**Adjusting the pressure to set the band gap of Bi2Te2S (R3m)**

Let us ask at what pressure the band gap of Bi2Te2S (R3m) equals 0.56 eV, allowing a tolerance of 0.01 eV. The answer comes from calculations with RPBE+D3, made in VASP 6.6.1. All crystal structures were first relaxed with a different method, namely PBE+D3(BJ), and then used in these calculations. For this question the available settings are 0, 1.5, 3 and 4.5 GPa, and the answer must be drawn from among them.

A first calculation at 0 GPa yields 0.63 eV. The first run used a setting at one end of the available range, and its value came out too high. Only the settings on one side of it therefore remain, and the next is 1.5 GPa, which gives 0.56 eV. The target of 0.56 eV is thus met within the tolerance, and the search ends.